### Which pressure gives La2ScTiO6 (P4/mmm) the wanted density

At which pressure does La2ScTiO6 (P4/mmm) have a density of 6.24 g/cm³, within 0.01 g/cm³? The calculations below, done with PET-OMat-S in UPET, answer this. Settings other than 0, 2, 4 and 8 GPa cannot be run.

The first run, at 0 GPa, gives 5.97 g/cm³. The value so far is too low. Since pressure raises the density, the next run was 4 GPa, which gave 6.11 g/cm³. The linear estimate from the last two runs is about 7.7 GPa. The closest setting available is 8 GPa, giving 6.24 g/cm³. This lies within the tolerance of the target, which ends the search.